Which of the films with (110) faces comes closest to the wanted ionisation energy

The search concerns 11 films with (110) faces. The aim is to find one with an ionisation energy of 8.188 eV ± 0.200 eV, calculating the candidates one at a time with optB88-vdW in SIESTA. All structures had been relaxed with PBE before these calculations. The table lists the band gap of each candidate, taken from earlier calculations.

```
candidate    crystal structure             film  band gap (eV)
HgTe(110)          zinc blende            7.1 Å           1.01
YNbO4(110)                C2/c            4.8 Å           3.74
MgHfN2(110)              I-42d            8.6 Å           1.33
ScAuGe(110)       half-Heusler            4.4 Å           0.40
LiGaS2(110)              I-42d            4.0 Å           3.14
Ca3BN3(110)             P4/mmm           10.1 Å           0.90
SiO2(110)                  I-4           12.5 Å           3.83
TiPtSi(110)       half-Heusler           10.4 Å           0.16
In2AsP(110)              I-42d            6.4 Å           0.66
SiC(110)           zinc blende  7.7 Å, H-capped           2.24
SiGeO4(110)             C222_1           15.2 Å           4.02
```

For films with (110) faces, earlier results indicate that the ionisation energy is mostly higher where the band gap is larger. This serves as a guide. The search starts with SiC(110), which gives 5.362 eV. The value lies below the target. Next comes SiGeO4(110), which has a larger band gap, namely 4.02 eV, and gives 8.397 eV. A straight line through the two most recent points reaches the target at a band gap of roughly 3.90 eV. The nearest candidate left is SiO2(110), at 3.83 eV, and its result is 8.291 eV. The result matches the target of 8.188 eV within the tolerance. This crystal is the one looked for.